**In-plane stress of RbAlCuN2 (P-4m2) as a function of biaxial strain in the (001) plane**

The aim here is to find the biaxial strain in the (001) plane at which RbAlCuN2 (P-4m2) has an in-plane stress of −0.640 GPa, give or take 0.100 GPa. Each run uses MACE-MPA-0 in MACE 0.3.16. Runs can be done only at -1, -0.5, +0.5 and +1 %, and at no other settings.

At −1 %, the first result is −1.236 GPa.

So far the result is too low, and more stretching needs more tensile stress. That points to −0.5 %, and the run there gives −0.585 GPa.

Close enough to −0.640 GPa, so no further runs are needed.

An interpolation between the runs puts the exact value of −0.640 GPa at about −0.542 %.